Screening films with (110) faces for a target electron affinity

The target was an electron affinity of 3.9 eV, within 0.1 eV. The candidates were 8 films with (110) faces. I calculated one at a time, with optB88-vdW in SIESTA.

Here is the band gap of each candidate from earlier calculations.

```
candidate      crystal structure                     film  band gap (eV)
ZrSnS4(110)                 Imma                    7.7 Å          0.655
Si(110)                  diamond         15.4 Å, H-capped          1.019
Cd3Te2Se(110)                  –  14 Å, Se at the surface          0.956
LiCl(110)              rock salt                    7.2 Å          5.208
CdTe(110)                      –  14 Å, Te at the surface          1.128
Cd3Te2S(110)                   –   14 Å, S at the surface          0.822
SiC(110)             zinc blende          9.2 Å, H-capped          2.199
CdSnP2(110)                I-42d                    6.3 Å          0.568
```

I chose by band gap. In earlier results for films with (110) faces, crystals with a larger band gap mostly have a smaller electron affinity.

The first candidate was Cd3Te2S(110). Its electron affinity came out at 4.5 eV.

The result was above the target. So I went to a larger band gap and chose Si(110) (1.019 eV). That gave 3.9 eV.

This one fits, so I stopped here.